**Which of the crystals that contain strontium has the wanted formation energy**

Among 13 crystals that contain strontium, we looked for one with a formation energy of -3.052 eV/atom, allowing 0.100 eV/atom, and evaluated the candidates one by one with LDA in GPAW.

The volume per atom of every candidate is available from earlier calculations and is collected here.

```
candidate     structure  volume per atom (Å³)
Sr2NbAlO6        P4/mmm                 11.57
Sr2CaTi3O9         Cmmm                 11.36
Ba2Sr4SnPbO2      P-4m2                 27.51
Sr2TiMnSe6        Fm-3m                 22.71
Sr2TiSnO6          Pmm2                 12.24
SrPbPI             Pmm2                 40.83
SrZn2As2          P-3m1                 21.04
BaSrLi2P2          Imm2                 22.60
SrAg2Sn2         I4/mmm                 23.87
SrAs2O6           P-31m                 12.21
Sr2Bi            I4/mmm                 36.32
Sr2TaGaO6          I4/m                 11.93
NaSrLiGeS4          I-4                 20.89
```

Among crystals that contain strontium, a larger volume per atom has mostly gone with a higher formation energy in earlier results, and this guides which candidate to try. We started with NaSrLiGeS4, which gives -1.324 eV/atom. Too high, so a smaller volume per atom was needed next. Sr2CaTi3O9, with a volume per atom of 11.36 Å³, yields -3.508 eV/atom. Joining the last two results by a straight line suggests a volume per atom of roughly 13.35 Å³. The closest remaining candidate is Sr2TiSnO6, at 12.24 Å³, which yields -3.047 eV/atom. This lies within the tolerance around the target of -3.052 eV/atom, so this crystal is the one sought, found after three runs.